Looking for the pressure that gives ZnCu (CsCl type) the wanted Fermi velocity

This search looks for the pressure that brings the Fermi velocity of ZnCu (CsCl type) to 13.556 ×10⁵ m/s (tolerance 0.008 ×10⁵ m/s). Calculations use PBE in FLEUR. All geometries had been relaxed with PBEsol before this step. The available settings are limited to 0, 2.5, 5 and 10 GPa, and the answer must be sought among these.

We started at 5 GPa and got 13.613 ×10⁵ m/s. That is too high, and one run doesn't show which way to go, so we tried 0 GPa next. It gives 13.530 ×10⁵ m/s.

Going by a linear estimate, about 1.6 GPa. The nearest setting is 2.5 GPa, giving 13.572 ×10⁵ m/s. Neither 0 GPa nor 2.5 GPa gets within the tolerance of the target, although 13.556 ×10⁵ m/s lies between their results and the two settings are neighbours. The nearer one is 2.5 GPa, with 13.572 ×10⁵ m/s. A straight line through both results crosses 13.556 ×10⁵ m/s at about 1.5 GPa.